Here the question is which of 10 crystals that contain barium reaches a maximum zone-centre phonon frequency without LO shift of 557.90 cm⁻¹, within 20.00 cm⁻¹. We answer it by calculating one candidate after another with HSE06 in the unnamed code.

The table below collects the mean nearest-neighbour distance of every candidate, taken from earlier calculations.

```
candidate	mean nearest-neighbour distance (Å)
BaO (P6_3/mmc)	2.61
Ba3Co (Cmmm)	3.00
Ba2GeO4 (I4/mmm)	2.15
Ba2LaTaO6 (Fm-3m)	2.24
BaPb3O4 (I4mm)	2.32
BaMgAl3 (I-4m2)	2.90
Ba2MgS3 (P-3m1)	2.96
BaW2Se6 (C2/m)	2.54
BaNiCu2 (R3m)	2.59
CsBaBr3 (Pnma)	3.31
```

Earlier results indicate that, within crystals that contain barium, the maximum zone-centre phonon frequency without LO shift is mostly lower where the mean nearest-neighbour distance is larger. This trend guides the selection. We begin with BaW2Se6 and obtain 293.45 cm⁻¹. Too low, so we pick a crystal with a smaller mean nearest-neighbour distance. The choice is Ba2GeO4, at 2.15 Å, which gives 547.44 cm⁻¹. With this result, the search has found the crystal it looks for.